Our question is this: which share of Sn replaced by Si brings the heat capacity at 300 K of Sn (diamond) to 23.95 J/(K·mol of atoms), to within 0.10 J/(K·mol of atoms)? To find out, we run calculations with PET-OMAD-S in UPET. One practical point before we go on: calculations can be done only at 0, 12.5, 62.5, 75 and 100 %.

The calculation at 100 % comes first and gives 20.11 J/(K·mol of atoms). Here is what we know so far: the first run used the end of the range, and its value is too low. The remaining settings all lie on one side of it. Trying 62.5 % next, we get 22.03 J/(K·mol of atoms).

Following a straight line through the last two runs, the target should be at about 25 %. So we try 12.5 %, the nearest available setting, and get 23.89 J/(K·mol of atoms). We have hit the target of 23.95 J/(K·mol of atoms) closely enough, so no more runs are needed. In total the search took three runs.